The task: find the biaxial strain in the (0001) plane at which MgZnSe2 (R3m) has a minimum direct gap of 1.798 eV, to within 0.009 eV. We compute with PW91 in GPAW. We take the crystal structures from an earlier relaxation with LDA. The set of possible settings consists of -0.75, 0, +0.75 and +1.5 % and nothing in between.

A first run at 0 % returns 1.775 eV.

That is too low, and one run does not show which way to go, so we try -0.75 %. It gives 1.799 eV.

The result meets the target 1.798 eV within the tolerance, and we stop here after two runs.

Interpolating between the runs, exactly 1.798 eV would occur at about -0.719 %.